## Finding the biaxial strain in the (111) plane that gives Ir (fcc) a chosen Fermi velocity

For Ir (fcc), we look for the biaxial strain in the (111) plane that gives a Fermi velocity of 7.575 ×10⁵ m/s, to within 0.020 ×10⁵ m/s. Each run is a PBE calculation in Quantum ESPRESSO. The choice is restricted to -0.75, 0, +0.75 and +1.5 %, since these are the only settings at which a run can be made.

The search opens with a run at 0 %, which gives 7.722 ×10⁵ m/s.

This is too high, and a single run does not tell us which way to go. A second run at -0.75 % gives 7.818 ×10⁵ m/s.

A straight line through the last two runs reaches the target at about +1.15 %. The nearest setting available is +1.5 %, which gives 7.432 ×10⁵ m/s.

The last two points, joined by a straight line, reach the target at about +0.67 %. At +0.75 %, the nearest setting, the result is 7.588 ×10⁵ m/s.

That is close enough to the target of 7.575 ×10⁵ m/s, so we stop.